### Search for a chosen electron affinity among films that contain calcium

The search looks among 14 films that contain calcium for one with an electron affinity of 2.113 eV, within 0.080 eV. Each candidate is calculated in turn with PBEsol in Quantum ESPRESSO. Earlier calculations give the band gap of each candidate. The table below lists them.

| candidate | crystal structure | film | band gap (eV) |
|---|---|---|---|
| CaLiP(10-10) | P-62m | 12.0 Å | 0.98 |
| SrCaF4(110) | – | 8 Å, Ca at the surface | 5.68 |
| BaCa2S3(11-20) | P-3m1 | 8.3 Å | 2.12 |
| Ca3SeS2(11-20) | P-6m2 | 6.0 Å | 1.85 |
| BaCa2As2(100) | Cmc2_1 | 4.6 Å | 0.79 |
| Sr2Ca3Cl10(001) | – | 10 Å, Sr at the surface | 4.74 |
| CaSO4(100) | Cmcm | 10.5 Å | 5.69 |
| Ca2ClF3(010) | – | 7 Å, Cl at the surface | 6.01 |
| CaScTlN2(11-20) | R3m | 5.1 Å | 1.17 |
| CaAlAs(11-20) | P3m1 | 9.9 Å | 0.32 |
| Ca3BN3(110) | P4/mmm | 7.5 Å | 0.85 |
| CaGeN2(110) | I-42d | 5.7 Å | 1.77 |
| Ba2CaB2O6(100) | C2/m | 8.4 Å | 3.08 |
| CaPbTe2(11-20) | – | 9 Å, Te at the surface | 1.39 |

Earlier results for films that contain calcium suggest a rule. A larger band gap mostly comes with a smaller electron affinity. Candidates were chosen with this in mind. The first candidate is CaAlAs(11-20). Its electron affinity is 3.401 eV. The value is too high. The search moves to a larger band gap. Ba2CaB2O6(100), with 3.08 eV, gives 1.131 eV. A straight line through the two latest results points to a band gap near 1.89 eV. Ca3SeS2(11-20) has a band gap of 1.85 eV, the closest among those left. The result is 2.533 eV. From the last two results, a linear estimate gives a band gap of about 2.22 eV. The next candidate is BaCa2S3(11-20), with 2.12 eV. It gives 2.155 eV. The crystal meets the condition. The search took four runs.